## The pressure at which BaHfAl2O6 (R32) reaches a target lattice parameter c

Runs with MACE-MPA-0 in MACE are used to find the pressure at which BaHfAl2O6 (R32) has a lattice parameter c of 13.0082 Å, to within 0.0200 Å. Calculations are available only at the following settings: 0, 3, 6 and 12 GPa.

Starting at 0 GPa, the result is 13.3648 Å. It is known that pressure usually shortens the lattice parameters. With the current value too high, the next run therefore uses 6 GPa and returns 13.1630 Å. A straight line through the last two runs reaches the target at about 10.6 GPa. The nearest available setting is 12 GPa, which gives 12.9964 Å. This is within the tolerance, and the search ends after three runs.

All of the runs mentioned so far are collected below, in the sequence in which they were made.

```
pressure (GPa)    c (Å)
0               13.3648
6               13.1630
12              12.9964
```